Out of 9 crystals of three elements, which one has a maximum atomic spin moment of 2.91 μB, within 0.10 μB? We calculate maximum atomic spin moment one candidate at a time with PBE in the unnamed code.

For each candidate, the mean nearest-neighbour distance is already known from earlier calculations, as shown in the table.

| candidate | structure | mean nearest-neighbour distance (Å) |
|---|---|---|
| AlCoAg2 | R-3m | 2.780 |
| Cr2SO9 | Cmmm | 1.712 |
| FeNi2B3 | C2/m | 1.957 |
| MnPtTe2 | P-3m1 | 2.832 |
| FeNi6Pt | Cmcm | 2.508 |
| Mn2AsCl | P-6m2 | 2.619 |
| KMn2As2 | I4/mmm | 2.599 |
| LaGd3S6 | P3m1 | 2.793 |
| MnInNi2 | Heusler | 2.624 |

In crystals of three elements, the trend from earlier results is that the maximum atomic spin moment is mostly larger where the mean nearest-neighbour distance is larger. We'll let that guide the choice. First up is LaGd3S6: 6.88 μB. Too high. Next is Cr2SO9, whose mean nearest-neighbour distance is smaller at 1.712 Å, and it gives 0.30 μB. Since the result is below the target, we pick FeNi6Pt with its larger mean nearest-neighbour distance of 2.508 Å. That gives 2.94 μB. That matches the target of 2.91 μB within the tolerance, so this crystal is the one we wanted.